The question was at which biaxial strain in the (110) plane the volume per atom of ScPdSb (half-Heusler) reaches 21.158 Å³, to within 0.020 Å³. I've tried to answer it with SevenNet-l3i5+D3(BJ) calculations in SevenNet 0.13.0. I should mention that I'm limited to 0, +0.75, +1.5 and +2.25 %, and runs at any other setting aren't possible.

Starting at 0 %, I obtained 20.767 Å³. So far the value had come out too low. As stretching a crystal usually gives it more volume, the sensible next step was +0.75 %, and that run gave 20.898 Å³. A straight line through the last two runs reaches the target at about +2.24 %. The nearest available setting is +2.25 %, which gave 21.148 Å³. That falls within the tolerance, so no further runs were needed.